The target is a band gap of 2.0 eV, within 0.1 eV, among 13 crystals of space group R3m. Each candidate's band gap is calculated in turn with PBE in ABINIT. Before these calculations, the structures were relaxed with PBEsol, a different method.

Below is the mean atomic mass of each candidate, which is already known.

```
candidate,mean atomic mass (u)
HfTaCN,96
CdSiN2,42
MgSnSeS,64
ZrSiC2,36
Cd5Te4S,110
MgGaInO4,39
AlBN2,16
HfTiCN,63
AlBP2,25
SnPb4TeS4,120
Y2ScGaN4,44
AlBAs2,47
SiC,20
```

Among crystals of space group R3m, a higher mean atomic mass has mostly gone with a smaller band gap in earlier results. That guided the choice here. First candidate: HfTaCN, giving 0.0 eV. The value is too low, so a lower mean atomic mass is needed. AlBP2, at 25 u, gives 0.5 eV. Below the target. AlBN2 has a lower mean atomic mass, 16 u, and gives 3.2 eV. The linear estimate from the last two results is a mean atomic mass of about 20 u. The closest remaining candidate is SiC, at 20 u, giving 2.0 eV. This is the crystal in question. The search is finished after four runs.